# Dependence of the volume per atom of ZnCd3Te2Se2 (Amm2) on strain along [001] under uniaxial stress

For ZnCd3Te2Se2 (Amm2), the strain along [001] under uniaxial stress is varied until the volume per atom lies within 0.010 Å³ of 29.465 Å³. The volume per atom at each setting is calculated with PBEsol in VASP. Runs are available only at -3.6, -2.4, -1.2 and 0 %.

The search starts at 0 %, where the value is 29.566 Å³. The result so far is too high. Since stretching a crystal usually gives it more volume, the next run uses −2.4 %, which gives 29.420 Å³. A linear estimate from the last two runs puts the target near −1.7 %. The closest setting available is −1.2 %, and it yields 29.494 Å³. The target of 29.465 Å³ lies between the results for the neighbouring settings −2.4 % and −1.2 %, but neither is within the tolerance. The closest is −1.2 %, with 29.494 Å³. A straight line between the two results reaches the target at about −1.7 %.

The runs described above are summarized below in chronological order.

| strain (%) | volume per atom (Å³) |
|---|---|
| 0 | 29.566 |
| −2.4 | 29.420 |
| −1.2 | 29.494 |